Here are 10 crystals of space group P6/mmm. We want one whose density of states near the Fermi level comes to 0.61 states/eV per atom, within 0.01 states/eV per atom. Candidates are calculated one after another with PBE in CP2K. The crystal structures were relaxed beforehand with PBEsol.

For every candidate, the mean atomic mass is already known:

| candidate | mean atomic mass (u) |
|---|---|
| YRu3Sn2 | 104.92 |
| Sc2Ta2Al3 | 76.11 |
| LaTiGa4 | 77.61 |
| CrAl2 | 35.32 |
| LaPd5 | 111.83 |
| LuCo3Ag2 | 94.58 |
| LaPt5 | 185.72 |
| NbMoB4 | 38.68 |
| LaNi5 | 72.06 |
| FeGe | 64.24 |

In earlier results for crystals of space group P6/mmm, those with a higher mean atomic mass mostly had a higher density of states near the Fermi level. This rule shapes which candidate comes next. We start with Sc2Ta2Al3. The calculation gives 0.58 states/eV per atom. This is below the target. A candidate with a higher mean atomic mass should help, and LaTiGa4 has one, at 77.61 u. Its result is 0.61 states/eV per atom. The result falls within the tolerance. This is the crystal the search set out to find.